**Reaching a wanted density in B2SbAs (R3m) by adjusting the share of B replaced by Al**

We now ask at which share of B replaced by Al the density of B2SbAs (R3m) reaches 5.12 g/cm³, to within 0.09 g/cm³, and we answer this with calculations using PBEsol in VASP. The only settings at which we can run the calculation are 0, 25, 50, 87.5 and 100 %.

The search opens with a run at 0 %, which gives 5.74 g/cm³. A value that is too high at an end of the range tells us which way to go, since settings exist on one side only. The next step is 50 %, and this run gives 4.71 g/cm³. By a linear estimate from the last two runs, the target should lie at about 30 %. The run at 25 %, the nearest setting available, gives 5.14 g/cm³. The target is met at 25 % with 5.14 g/cm³, and the search has taken three runs.